**Search among crystals that contain titanium for a wanted longitudinal speed of sound**

Among 12 crystals that contain titanium, one with a longitudinal speed of sound of 4.90 km/s to within 0.10 km/s was sought. Candidates were calculated one at a time with PBEsol in VASP 6.6.1.

For each candidate, the known mean atomic mass is given in the following table.

| candidate | structure | mean atomic mass (u) |
|---|---|---|
| TiInN2 | P4/mmm | 48 |
| BaSr2Ti3O9 | P-3m1 | 40 |
| ZrHfTiSiO8 | P2 | 39 |
| Ti2Ni3S2 | R-3m | 48 |
| TiAl3 | Pmm2 | 32 |
| TiSi5N8 | F-43m | 21 |
| Ti3AlN4 | P3m1 | 28 |
| Ti2FeRe | P4/mmm | 84 |
| TiTaW2 | P4mm | 149 |
| TiOsTe | half-Heusler | 122 |
| Ti4NiPt3Ge4 | P-43m | 94 |
| HfTiC2 | P4/nmm | 63 |

Among crystals that contain titanium, a higher mean atomic mass has mostly gone with a lower longitudinal speed of sound in earlier results, and the choice of candidates follows this trend.

To begin, Ti2Ni3S2 is taken, giving a longitudinal speed of sound of 6.13 km/s. The value lies above the target. The search therefore moves to Ti2FeRe, whose mean atomic mass of 84 u is higher, and obtains 5.92 km/s. Too high. A crystal with a higher mean atomic mass is chosen, Ti4NiPt3Ge4 (94 u), and gives 5.26 km/s. As the value is above the target, TiOsTe is chosen next for its higher mean atomic mass of 122 u, and it gives 4.95 km/s. This matches 4.90 km/s within the tolerance, and the search ends with this crystal.